# Search over the strain along [111] under uniaxial stress for a target density in Ni3Si (Cu3Au type)

For Ni3Si (Cu3Au type), the strain along [111] under uniaxial stress required for a density of 7.924 g/cm³ within 0.006 g/cm³ is located by successive PBE runs in VASP. Calculations are available only at the following settings: -1.6, -0.8, 0, +0.8 and +1.6 %.

The first run, at +1.6 %, gives 7.800 g/cm³. It is known that stretching a crystal usually lowers its density. As the value so far is too low, the search moves to +0.8 %, which gives 7.833 g/cm³.

The linear estimate is −1.41 %. The nearest setting, −1.6 %, is calculated next and gives 7.928 g/cm³. The target of 7.924 g/cm³ is thus reached within tolerance after three runs.